### Finding the pressure that gives CuGeO2 (P4/nmm) a chosen lattice parameter a

The aim is to find the pressure at which the lattice parameter a of CuGeO2 (P4/nmm) reaches 3.7318 Å, within 0.0040 Å. Calculations with PBE in GPAW 26.7.0 answer this. Runs could be carried out at 0, 2.5, 5 and 7.5 GPa and at no other setting.

Starting at 0 GPa, the calculation returns 3.7851 Å. It is known that pressure usually shortens the lattice parameters. With the current value too high, this fixes the side on which the next setting lies. The run at 5 GPa gave 3.7398 Å. The change was in the right direction but insufficient. The search continues at 7.5 GPa, which yields 3.7214 Å. The target of 3.7318 Å lies between the results for 5 GPa and 7.5 GPa. These two settings are neighbours among those available. Neither result lies within the tolerance. The closer of the two is 5 GPa, with 3.7398 Å. A straight line between the two results reaches the target at about 6.1 GPa.

The runs described above are summarised below in chronological order.

| pressure (GPa) | a (Å) |
|---|---|
| 0 | 3.7851 |
| 5 | 3.7398 |
| 7.5 | 3.7214 |